Goal: find, among 13 crystals that contain iridium, a crystal whose density of states near the Fermi level is 0.691 states/eV per atom give or take 0.030 states/eV per atom. Method: WC, code: GPAW, one crystal per run. We did not relax the structures again here. They come from an earlier relaxation with PBE.

The candidates and their known mean atomic mass are listed in the table below.

```
candidate,structure,mean atomic mass (u)
NiPtIr2Si4,Pm,94
LaIr3Si2,P6/mmm,129
NiIrSiGe,Pmn2_1,88
CaIr2,cubic Laves,142
Al2PtIr,P4/mmm,110
Ni2Ir2SiGe,P3m1,100
IrMo,Pmma,144
IrSn4,Ccce,133
Sr2Zr2GaIr4,C2/m,133
ZrIr2,cubic Laves,159
NiIrSi,half-Heusler,93
Pd2PtIrSi4,Pm,89
TiTaIr4,F-43m,166
```

Among crystals that contain iridium, a higher mean atomic mass mostly goes with a higher density of states near the Fermi level, according to earlier results. This tells us where to look first.

We begin with TiTaIr4 and obtain 1.328 states/eV per atom.

To bring the value down we choose a lower mean atomic mass: Al2PtIr has 110 u and gives 0.239 states/eV per atom.

Below target, so we go to IrMo, whose mean atomic mass is higher at 144 u. Result: 0.702 states/eV per atom.

This is close enough to the target of 0.691 states/eV per atom, and the search ends with this crystal after three runs.